The question was which of 10 crystals that contain tungsten had a density of 14.59 g/cm³, within 0.20 g/cm³. The density was calculated for one candidate at a time with PBEsol in VASP. For all candidates, the mean atomic mass was known beforehand:

| candidate | structure | mean atomic mass (u) |
|---|---|---|
| TiNbW2O8 | P2/m | 53 |
| Ta2WMoP4 | Pmm2 | 96 |
| ZrHfNb2W2 | Imm2 | 137 |
| Ta2WMoSi8 | Cmm2 | 72 |
| TiCo8W3 | P-4m2 | 89 |
| Co4CuIrWMo | Pm | 96 |
| TaW3Mo2N6 | P3m1 | 84 |
| TaWMo2 | P2/m | 139 |
| NbWMo2Ge8 | Pmmm | 87 |
| CrAlW2N2 | P4mm | 79 |

Earlier results for crystals that contain tungsten showed that those with a higher mean atomic mass mostly had a higher density, and this guided the choice of candidates. The search began with TaW3Mo2N6, which gave 13.76 g/cm³. To raise the value, Ta2WMoP4 was calculated next, its mean atomic mass being 96 u and thus higher. The result was 10.72 g/cm³. Contrary to the rule of thumb, Ta2WMoP4 gave a value further from the target. The mean atomic mass alone did not decide the outcome. Since the value fell short of the target, the next candidate was TaWMo2, with a higher mean atomic mass of 139 u. Its result was 14.51 g/cm³. The result for TaWMo2, 14.51 g/cm³, met the target, so no further candidates were calculated.